Which of 16 crystals that contain niobium has a formation energy of -1.4422 eV/atom, within 0.1000 eV/atom? The formation energy is calculated with PBE in CP2K, one candidate at a time. Values of mean nearest-neighbour distance for the candidates are known from earlier calculations and are given in the following table.

```
candidate       structure  mean nearest-neighbour distance (Å)
TaNbP2                P-6                               2.4467
Ta2Nb4N3             C2/m                               2.1538
Nb3V3Ru2              R3m                               2.6538
NbVC2              P4/mmm                               2.1696
Nb4VN5               R-3m                               2.1736
NbWC2                Pmm2                               2.2117
NbVO5                P2/m                               1.7846
NbCo3            P6_3/mmc                               2.4862
TiNbN2           I4_1/amd                               2.1392
ZrHfNb2N4            P2/m                               2.2272
NbPtSi       half-Heusler                               2.6058
K6NbPSe8               R3                               2.7098
Ti4TaNb2Al9          Pmmm                               2.8172
YNb             CsCl type                               3.1302
LaScNb2O8             I-4                               1.9647
ScNbO4               Cmmm                               2.0099
```

Among crystals that contain niobium, earlier results indicate that a larger mean nearest-neighbour distance mostly goes with a higher formation energy. The choice of candidates was guided by this. The search begins with NbCo3, which gives -0.1448 eV/atom. Above target, hence a candidate with a smaller mean nearest-neighbour distance: LaScNb2O8 (mean nearest-neighbour distance 1.9647 Å) gives -3.0327 eV/atom. A straight line through the last two results puts the target at a mean nearest-neighbour distance of about 2.2519 Å. Of those left, ZrHfNb2N4 comes nearest (2.2272 Å) and gives -1.4805 eV/atom. With this result the search ends, since this crystal is the one being looked for.